**Identification of a crystal with a specified longitudinal speed of sound among crystals of four elements**

This search concerns 13 crystals of four elements, of which one with a longitudinal speed of sound within 0.100 km/s of 3.427 km/s is to be found. Each candidate is evaluated separately in SevenNet 0.13.0 with SevenNet-l3i5+D3(BJ).

For guidance, the mean atomic mass of every candidate, known in advance, is tabulated below.

```
candidate    structure  mean atomic mass (u)
ScAlCu2O4         C2/m                 32.88
RbNaTa2O6       P4/mmm                 56.64
GaIn5Sb5As          Cm                110.63
AlIn4As4P           Cm                 81.69
GeSn3Bi4O14       R-3m                 67.67
Mg4Si3GeN8          P1                 22.89
Y6TaNbO14         C2/m                 46.88
NaYSn2O6        P4/mmm                 44.53
Hg3Sb2S2Cl8       C2/m                 79.53
Al4GaAs4P          I-4                 50.83
Li2Ga2SeS3          C2                 41.06
HfTi2Pb3O9          Cm                 69.32
Ca2HfSnO6       P2_1/c                 47.34
```

In earlier results for crystals of four elements, the mean atomic mass and the longitudinal speed of sound mostly move in opposite directions: a higher mean atomic mass goes with a lower longitudinal speed of sound. This trend is used in selecting the next candidate.

NaYSn2O6 was calculated first and yielded 6.808 km/s. As the last result is too high, AlIn4As4P, with a higher mean atomic mass (81.69 u), was calculated next and gave 4.237 km/s. To bring the value down, the search moved to a higher mean atomic mass: GaIn5Sb5As, with 110.63 u, gave 3.298 km/s. The search was ended without a match. On the basis of the results so far and the rule that guided the search, the wanted crystal is expected to have a mean atomic mass between 81.69 u and 110.63 u, but none of the untried candidates falls in that range. The closest result was obtained for GaIn5Sb5As, at 3.298 km/s.